Calculations with PBE in GPAW 26.7.0 were used to find the strain along [1-100] under uniaxial stress that brings the minimum direct gap of HfSiC2 (P3m1) to 1.137 eV within 0.009 eV. Calculations are available only at -2.4, -1.6, -0.8 and 0 %.

A first run was made at 0 %. It gives 1.318 eV. A value that is too high at the very end of the range leaves only the settings on one side to be tried, and the search accordingly moved to -0.8 %, where the result was 1.253 eV. A straight line through the last two runs reaches the target at about -2.23 %. The nearest available setting is -2.4 %, which gives 1.133 eV. This value lies within the tolerance of the target, and the search stops here.